# Which biaxial strain in the (001) plane gives LiCl (rock salt) the minimum direct gap we want?

For LiCl (rock salt), the aim is a minimum direct gap of 6.10 eV, within 0.02 eV. The question is what biaxial strain in the (001) plane gets there, and LDA calculations in Elk answer it. The atoms sit where a prior relaxation with PBEsol placed them. Here the choice is restricted: a run can be set up at 0, +1.2, +2.4 and +3.6 %, but nowhere else.

A first calculation is made at 0 %. It returns 6.23 eV. With the first run at a limit of the range and its value too high, the remaining candidates all lie on one side. Trying +1.2 % next gives 6.11 eV. With that, the target of 6.10 eV is met within the tolerance after two runs.